## Locating a specified Debye temperature among crystals of space group Pm

Among 10 crystals of space group Pm, the search looks for one with a Debye temperature of 743.24 K, within 8.00 K. Each candidate is calculated separately with MACE-MPA-0 in MACE 0.3.16.

Earlier calculations give the mean nearest-neighbour distance of each candidate, listed below.

| candidate | mean nearest-neighbour distance (Å) |
|---|---|
| Al2B2PN3 | 1.6921 |
| CoPd5Si2Ge | 2.4114 |
| Mn2Fe2CoNiPt2 | 2.5290 |
| WGeO5 | 1.8870 |
| Zr7NiSi8 | 2.5518 |
| Ni6Pd2Si7Ge | 2.3248 |
| ScAl2InCd2O8 | 2.0022 |
| NiPd2PtSi4 | 2.3901 |
| Co2NiPtB4 | 1.9808 |
| NdFe3B4 | 2.0019 |

Earlier results for crystals of space group Pm show that those with a larger mean nearest-neighbour distance mostly have a lower Debye temperature. The search uses this to choose the next candidate. The first candidate is NdFe3B4, with a Debye temperature of 527.62 K. To raise the result, the search moves to a smaller mean nearest-neighbour distance, choosing WGeO5 (1.8870 Å). Its result is 462.77 K. For WGeO5, the result moved the wrong way. The mean nearest-neighbour distance is therefore not the only factor, and the search continues. Since the value is below the target, a crystal with a smaller mean nearest-neighbour distance is chosen next. This is Al2B2PN3, at 1.6921 Å, and it gives 738.33 K. With this value inside the tolerance, the crystal is the one sought, and the workflow finishes after three runs.